Target minimum direct gap among crystals of space group Fm-3m

r2SCANh calculations in VASP, one candidate at a time, seek a minimum direct gap of 3.411 eV (within 0.300 eV) among 11 crystals of space group Fm-3m. The structures used here are those relaxed with PBEsol. The candidates, with their known mean atomic mass:

\begin{tabular}{lr}
\hline
candidate & mean atomic mass (u) \\
\hline
K6I3N & 62.9 \\
Na2ScCuF6 & 26.8 \\
NaPF6 & 21.0 \\
Ba2TiSnO6 & 53.7 \\
K6NCl3 & 35.5 \\
Na2ScAgF6 & 31.3 \\
NaSbF6 & 32.3 \\
Li3Sb & 35.6 \\
Na2LiScF6 & 21.2 \\
Li3Bi & 57.4 \\
K6Br3N & 48.8 \\
\hline
\end{tabular}

Among crystals of space group Fm-3m, those with a higher mean atomic mass have mostly had a smaller minimum direct gap in earlier results, and the choice of candidates follows this.

The search starts with K6I3N, whose minimum direct gap comes out as 0.652 eV. Too low. Next is K6Br3N, whose mean atomic mass is lower at 48.8 u, giving 0.501 eV. With K6Br3N, the result moves away from the target despite its mean atomic mass. The search proceeds. Since the value is too low, the search moves to a lower mean atomic mass: Li3Sb (35.6 u), giving 3.549 eV. The result is within the tolerance, and this crystal is the one sought.